Aim: find the biaxial strain in the (010) plane at which GaAlN2 (Cm) has a strain normal to the plane of -1.037 %, within 0.200 %, using CHGNet 0.3.0 in the chgnet package. Calculations can be done at -2, -1, +1 and +2 % and at no other settings.

Starting at -2 % gives 2.276 %.

The value so far is too high. Since a crystal that is stretched in a plane usually gets thinner across it, the next run uses +1 %, which gives -0.922 %. With this result inside the tolerance, the search is complete.